### Screen of crystals with the bcc structure by elastic constant C11

Among 11 crystals with the bcc structure, one with an elastic constant C11 within 4 GPa of 107 GPa is sought. Calculations with PET-MAD-S 1.6 in UPET 0.3.1 are run for one candidate at a time.

Earlier calculations give the mean nearest-neighbour distance for every candidate, as listed here.

```json
[
  {"candidate": "Ca", "mean nearest-neighbour distance (Å)": 3.816},
  {"candidate": "Mg", "mean nearest-neighbour distance (Å)": 3.080},
  {"candidate": "Tl", "mean nearest-neighbour distance (Å)": 3.410},
  {"candidate": "Li", "mean nearest-neighbour distance (Å)": 3.028},
  {"candidate": "Au", "mean nearest-neighbour distance (Å)": 2.850},
  {"candidate": "Cr", "mean nearest-neighbour distance (Å)": 2.459},
  {"candidate": "In", "mean nearest-neighbour distance (Å)": 3.250},
  {"candidate": "Sr", "mean nearest-neighbour distance (Å)": 4.168},
  {"candidate": "Rb", "mean nearest-neighbour distance (Å)": 4.956},
  {"candidate": "Na", "mean nearest-neighbour distance (Å)": 3.656},
  {"candidate": "Bi", "mean nearest-neighbour distance (Å)": 3.427}
]
```

Among crystals with the bcc structure, a larger mean nearest-neighbour distance has mostly gone with a lower elastic constant C11 in earlier results, and the search uses this as a guide.

First in line is Tl, with an elastic constant C11 of 29 GPa.

Too low. The search turns to Au, whose mean nearest-neighbour distance of 2.850 Å is smaller, and finds 107 GPa.

This crystal is the one that was looked for, found after two runs.